I searched for the strain along [0001] under uniaxial stress that gave VMnC2 (P-6m2) a density of states near the Fermi level of 0.41 states/eV per atom within 0.01 states/eV per atom, calculating each setting with PBEsol in FLEUR. The set of settings open to calculation was -3, -2, -1 and 0 %, and nothing else.

The starting point was 0 %, and the run there gave 0.33 states/eV per atom. The result from the first run, made at an end setting, was too low. Because no setting existed past that end, the search could only continue in one direction, and -2 % gave 0.40 states/eV per atom. That matched the target of 0.41 states/eV per atom within the tolerance, so I stopped.